Here is a search problem. Which of these 10 crystals with the antifluorite structure has a lattice parameter a of 6.317 Å to within 0.080 Å? We answer it with CP2K at the LDA level, one candidate after another. Each candidate's mean atomic mass is known in advance and listed here.

```
candidate,mean atomic mass (u)
Rb2Te,99.51
Zn2Ge,67.80
Hg2Ge,157.94
Si2Sn,58.29
K2Te,68.60
Hg2Sn,173.30
Al2Co,37.63
Cd2Ge,99.15
In2Cu,97.73
Ca2Ge,50.93
```

This trend holds for crystals with the antifluorite structure in earlier results: a higher mean atomic mass mostly comes with a larger lattice parameter a. It helps us decide which candidate to try.

The first candidate is Al2Co. Its lattice parameter a comes out as 5.544 Å. Since the result is too low, K2Te comes next. Its mean atomic mass of 68.60 u is higher. The calculation gives 7.961 Å. Drawing a straight line through the last two points, we expect the target near a mean atomic mass of 47.53 u. The closest candidate left is Ca2Ge, at 50.93 u. Its result is 7.079 Å. The search ends without finding a suitable crystal. By our rule and the values computed so far, the mean atomic mass should lie between 37.63 u and 50.93 u, yet none of the remaining candidates falls there. The closest result was for Ca2Ge, which gave 7.079 Å.